Task: find the strain along [100] under uniaxial stress at which the transverse strain of Si2N2O (Cmc2_1) reaches -0.36 %, within 0.05 %. Calculations with PBE in VASP. Runs are available only at -2, -1, +1 and +2 %.

Run 1, at +2 %: -0.47 %. -1 % was chosen next because a crystal that is stretched in one direction usually shrinks across it and the value so far is too low. It gives 0.22 %. The results at -1 % and +2 % enclose the target, so +1 % is next. Result: -0.23 %. Result: no setting qualifies. Closest is +2 % with -0.47 %. The target of -0.36 % lies between the values for +1 % and +2 %, two neighbouring settings, and interpolating linearly between them places it at about +1.5 %.

Table of runs, in the sequence in which they were carried out:

| strain (%) | transverse strain (%) |
|---|---|
| 2 | -0.47 |
| -1 | 0.22 |
| 1 | -0.23 |